The task is to find a crystal with a longitudinal speed of sound of 6.7 km/s, within 0.2 km/s, among 10 crystals of three elements. Each candidate is calculated separately with PBEsol in VASP 6.6.1. The volume per atom of each candidate has been calculated before. The table that follows reports these results.

| candidate | structure | volume per atom (Å³) |
|---|---|---|
| Sr2RuH6 | Fm-3m | 11.8 |
| KLiTe | P4/nmm | 29.1 |
| MgCd3Te4 | Cm | 34.0 |
| ZnBe3Te4 | P-43m | 23.5 |
| AlGa4Sb5 | R3m | 28.7 |
| Mg3CuO4 | Pm-3m | 9.3 |
| ZrSiO4 | F-43m | 23.4 |
| Mo6SiGe | Pm-3 | 14.6 |
| Si3GeO8 | Immm | 8.2 |
| TaPdSi | Pnma | 14.8 |

Among crystals of three elements, a larger volume per atom has in earlier results mostly gone together with a lower longitudinal speed of sound. The search draws on this tendency.

Starting with Mg3CuO4, we obtain 8.4 km/s.

Since the value is too high, the next candidate should have a larger volume per atom. For Mo6SiGe (14.6 Å³), the result is 6.8 km/s.

With 6.8 km/s, Mo6SiGe lies within the tolerance. The search ends after two runs.